# Biaxial strain in the (001) plane required for a target volume per atom in HfNb3O8 (Pmmm)

For HfNb3O8 (Pmmm), the biaxial strain in the (001) plane that gives a volume per atom of 12.1 Å³ within 0.1 Å³ is determined with PBE, using SIESTA. Only the settings -0.8, 0, +0.8 and +1.6 % are available for runs.

A value of 12.3 Å³ results from the initial run at 0 %. Because stretching a crystal usually gives it more volume, and the value so far is too high, the search was moved to -0.8 %. A value of 12.1 Å³ was found. This is within the tolerance, and the search ends after two runs.